This section describes a search among 13 point defects in crystals that contain oxygen for a defect formation energy of 12.472 eV, within a tolerance of 0.500 eV. Each candidate was calculated in turn with PBE as implemented in VASP.

The table below gives the outward shift of the neighbours for each candidate, as obtained in earlier calculations.

```
candidate	crystal structure	defect	mean outward shift of neighbours (Å)
HfSi2SnO8	I-4m2	Sn-on-Si antisite (site 2 of 2), cell of 36 atoms	0.2
ZrHfO4	P2_1	Hf-on-Zr antisite, cell of 24 atoms	0.0
MgZn3O4	P3m1	Zn vacancy (site 1 of 3), cell of 31 atoms	0.2
AlGaIn2O6	Cm	Al-on-In antisite (6-fold site), cell of 30 atoms	-0.1
Ba2NiMoO6	Fm-3m	O vacancy, cell of 29 atoms	0.1
GaInCdO4	Imma	Cd-on-In antisite, cell of 28 atoms	0.1
InCuO2	R-3m	In-on-Cu antisite, −2% biaxial strain in the (0001) plane, cell of 28 atoms	0.2
Mg3Zn4CdO8	Pm	Mg vacancy (site 2 of 3), cell of 31 atoms	0.3
Mg3Zn2O5	C2/m	Zn vacancy, cell of 29 atoms	0.1
GaAgO2	P6_3/mmc	Ga vacancy, cell of 31 atoms	0.1
NaLiNb2O6	R3	Nb vacancy (3-fold site), cell of 39 atoms	0.8
ScAlMgO4	R3m	Mg vacancy, +0.5% biaxial strain in the (0001) plane, cell of 27 atoms	0.1
Ga4GeO8	C2/m	O vacancy (next to 2 Ga and 1 Ge), cell of 25 atoms	0.0
```

In earlier results for point defects in crystals that contain oxygen, the outward shift of the neighbours and the defect formation energy mostly rise together, so that a larger outward shift of the neighbours goes with a higher defect formation energy. We use this to pick candidates. The first candidate is the O vacancy in Ga4GeO8, whose defect formation energy comes out as 4.363 eV. Since the result is too low, we moved to a larger outward shift of the neighbours and calculated the Sn-on-Si antisite in HfSi2SnO8 (0.2 Å), obtaining 5.897 eV. This is too low, so the next candidate should have a larger outward shift of the neighbours. We chose the Mg vacancy in Mg3Zn4CdO8, with an outward shift of the neighbours of 0.3 Å, which gives 7.955 eV. The value lies below the target. A crystal with a larger outward shift of the neighbours is therefore next: the Nb vacancy in NaLiNb2O6, whose outward shift of the neighbours is 0.8 Å. It gives 14.240 eV. Taken together, the results so far and the rule that guided the search place the wanted crystal at an outward shift of the neighbours between 0.3 Å and 0.8 Å. None of the candidates not yet computed falls within this interval, so the search ends here. The closest result was obtained for the Nb vacancy in NaLiNb2O6, at 14.240 eV.